# Finding the pressure that gives Si7Sn9 (P3m1) a chosen volume per atom

For Si7Sn9 (P3m1), the volume per atom depends on pressure. Which value gives 25.513 Å³, within 0.100 Å³? GFN1-xTB calculations in tblite 0.8.0 decide. We may pick from 0, 2, 4 and 6 GPa. No other setting can be run.

The search begins at 0 GPa, with a result of 28.177 Å³. Here the result is too high. It is known that pressure lowers the volume per atom. Following this, we try 2 GPa. It yields 27.125 Å³. The linear estimate from the last two runs is 5.1 GPa. Nearest to that is 6 GPa, which gives 25.565 Å³. This is within the tolerance. The search ends.